The task is to find, among 9 crystals of space group P4/mmm, one with an effective hole mass of 0.516 mₑ, to within 0.080 mₑ. Each candidate is calculated separately with LAK in VASP. The crystal structures were relaxed beforehand with PBE, a different method from the one used for the values here. The table below lists the band gap of each candidate, taken from earlier calculations.

| candidate | band gap (eV) |
|---|---|
| Ti3SnPb2O9 | 1.79 |
| HfAl2GeO6 | 2.54 |
| CsKSn2I6 | 0.67 |
| Ti2Ge3SnO9 | 1.81 |
| HfAl2SnO6 | 2.02 |
| Ba3Ti2SnO9 | 2.25 |
| BaHfAl2O6 | 2.52 |
| Hf3SnPb2O9 | 2.75 |
| CsPbBr2Cl | 2.48 |

To choose among the candidates, we use what earlier results for crystals of space group P4/mmm show: a larger band gap mostly comes with a larger effective hole mass.

We begin with BaHfAl2O6. Its effective hole mass comes out as 2.224 mₑ. Since the result lies above the target, we turn to a crystal with a smaller band gap. This is CsKSn2I6, at 0.67 eV, and it gives 0.061 mₑ. The result falls short, and the next choice is Ti3SnPb2O9, whose band gap of 1.79 eV is larger. It yields 0.526 mₑ. This crystal meets the target of 0.516 mₑ, and the search stops after three runs.